For Ni4CuAuSn2 (Amm2), the strain along [100] under uniaxial stress is sought at which the transverse strain comes to −0.20 %, with a tolerance of 0.04 %. Each run is a SevenNet-l3i5 calculation in SevenNet. Calculations are available only at -1, -0.5, +0.5 and +1 %.

At −0.5 %, the starting point, the value is 0.19 %.

It is known that a crystal that is stretched in one direction usually shrinks across it. Given a result that is too high, the search continued with +0.5 %, which gave −0.20 %.

This meets the target −0.20 % within the tolerance, and no further run is needed.